Which of 11 crystals that contain yttrium has a Young's modulus of 134.8 GPa, within 4.0 GPa? To answer this, the Young's modulus of one candidate after another is calculated with PBEsol in GPAW 26.7.0. The mean nearest-neighbour distance of each candidate is already known from earlier calculations and is listed in the table below.

```
candidate   structure  mean nearest-neighbour distance (Å)
CaY4CdSe8       F-43m                                 2.74
KYSO             P2/m                                 2.54
Y4As2S3         P-6m2                                 2.71
Lu3YPt4Sb4      P-43m                                 2.79
YZn         CsCl type                                 3.05
YAs         rock salt                                 2.87
Y3TlC           Pm-3m                                 2.63
Y3ScCu4         Im-3m                                 2.92
YBiO3            P3m1                                 2.30
LuY2ScO6        P-6m2                                 2.13
YGaO3        P6_3/mmc                                 2.01
```

Earlier results for crystals that contain yttrium show that those with a larger mean nearest-neighbour distance mostly have a lower Young's modulus. This trend guides the choice of the next candidate.

The first calculation, for Y3TlC, yields a Young's modulus of 162.3 GPa. As the result exceeds the target, we turn to a crystal with a larger mean nearest-neighbour distance, namely YAs (2.87 Å), which yields 133.8 GPa. That value is close enough to the target of 134.8 GPa, so this crystal is the one sought.